Among 12 crystals of space group P-43m, find one with a transverse speed of sound of 2.761 km/s (tolerance 0.100 km/s). Calculations: PET-OMAD-S in UPET, one candidate per run. Known mean atomic mass of each candidate:

| candidate | mean atomic mass (u) |
|---|---|
| CdHg3S4 | 105.3 |
| MgCd7Si4 | 77.0 |
| Cu3SbTe4 | 102.8 |
| Cu4BrCl3 | 55.1 |
| Cu4I3Cl | 83.8 |
| Ga3AlAs4 | 67.0 |
| Mg4SnN4 | 30.2 |
| Mg4Cu4Sn3Sb | 69.1 |
| Mg4Ni3AgSb4 | 72.4 |
| Li4Al4SiGe3 | 31.8 |
| In4As3N | 87.3 |
| MgZn3S4 | 43.6 |

Among crystals of space group P-43m, those with a higher mean atomic mass have mostly had a lower transverse speed of sound in earlier results. That guides which candidate to try.

First candidate Mg4SnN4, result 4.460 km/s.

Too high. A higher mean atomic mass should help, so Mg4Ni3AgSb4 (72.4 u) comes next and yields 2.529 km/s.

Joining the last two results by a straight line, the target falls at a mean atomic mass of about 67.3 u. Next is Ga3AlAs4, at 67.0 u: 2.756 km/s.

So this one matches 2.761 km/s, and the search ends here.